This section asks which biaxial strain in the (010) plane gives BaZrS3 (Pnma) a band gap of 0.821 eV, within 0.010 eV. Each run is a PBEsol calculation in GPAW 26.7.0. Runs are only possible at the following settings: -3, -1.5, 0, +1.5 and +3 %.

Our first run is at +3 % and gives 0.941 eV. Next came 0 %, which gave 0.905 eV. It was chosen because the first run, made at the outermost setting, had produced a value that was too high, leaving only the settings on one side. The last step went the right way but not far enough, so we continue to -3 %. It gives 0.658 eV. A linear estimate from the last two results puts the target near -1.0 %. We therefore run at -1.5 %, the closest available setting, and obtain 0.816 eV. Since this lies within the tolerance, no further runs are needed.

The following table brings together each of the runs described above, kept in their original order.

| strain (%) | band gap (eV) |
|---|---|
| 3 | 0.941 |
| 0 | 0.905 |
| -3 | 0.658 |
| -1.5 | 0.816 |